Using PBEsol in VASP, we looked for the strain along [0001] under uniaxial stress at which the volume per atom of SiSn3 (P3m1) equals 30.58 Å³ to within 0.02 Å³. Because runs can only be done at -2.25, -1.5, -0.75 and 0 %, the question has to be settled at one of these settings.

Starting from 0 %, the result is 30.73 Å³.

Our current value is too high. Physics points the way here: stretching a crystal usually gives it more volume. Following that, we moved to −0.75 % and obtained 30.59 Å³.

That is close enough to the target of 30.58 Å³, and no further runs are needed.